# Screening crystals of space group Pmn2_1 by band gap

Goal: among 8 crystals of space group Pmn2_1, one with a band gap of 1.675 eV, within 0.070 eV. The band gap is calculated per candidate with PBE in SIESTA. The crystal structures were relaxed with r2SCAN before these calculations. The following table gives the known mean atomic mass for each candidate.

\begin{tabular}{lr}
\hline
candidate & mean atomic mass (u) \\
\hline
NiRuSi2 & 53.98 \\
Al2AsP & 39.96 \\
HfWO5 & 63.19 \\
TaNb2N3 & 68.13 \\
NbVO5 & 31.98 \\
Li3TaO4 & 33.22 \\
Ti2PdPtSi2 & 75.57 \\
HfTi3Si4 & 54.30 \\
\hline
\end{tabular}

For crystals of space group Pmn2_1, earlier results link a higher mean atomic mass to a smaller band gap in most cases. The choice of candidates follows this rule. First we calculate Ti2PdPtSi2: the band gap is 0.000 eV. The value is too low. HfWO5, with a lower mean atomic mass of 63.19 u, comes next and gives 0.954 eV. Drawing a straight line through the last two results gives a mean atomic mass of about 53.83 u for the target. Next, then, is NiRuSi2 (53.98 u), with 0.000 eV. The result for NiRuSi2 moved away from the target, against the rule of thumb. The mean atomic mass is therefore not all that counts, and the search goes on. We need a higher value and therefore a lower mean atomic mass. The next candidate, Al2AsP (39.96 u), yields 1.717 eV. Al2AsP meets the target with 1.717 eV. The search took four runs.